The question here is at which pressure the elastic constant C44 of BP (zinc blende) reaches 180.83 GPa, within 1.00 GPa. We'll answer it with PET-OMAD-S calculations in UPET. Keep in mind that the choices are 0, 5, 10 and 20 GPa. We can't do a run at any other setting.

At 0 GPa, the result is 156.60 GPa. Too low on the first try, and that was at the end of the range, so there is nothing further in that direction. We go to 5 GPa, which comes out at 163.41 GPa. A straight line through the last two runs hits the target at about 17.8 GPa. The nearest setting we can use is 20 GPa, which gives 180.29 GPa. That's within the tolerance of the target, so we can stop here.